**Biaxial strain in the (110) plane required for a given density in CaO (rock salt)**

The aim is the biaxial strain in the (110) plane giving CaO (rock salt) a density of 3.57 g/cm³, within 0.01 g/cm³, found by HSE12 calculations in the unnamed plane-wave code. The computed data cover only the settings -3.6, -2.4, -1.2 and 0 %.

The search starts at 0 %, with 3.39 g/cm³.
It is known that stretching a crystal usually lowers its density. As the value obtained so far is too low, -2.4 % is chosen next and yields 3.51 g/cm³.
A straight line through the last two runs reaches the target at about -3.6 %, and the nearest available setting, -3.6 %, gives 3.57 g/cm³.
The target of 3.57 g/cm³ is thus met within the tolerance.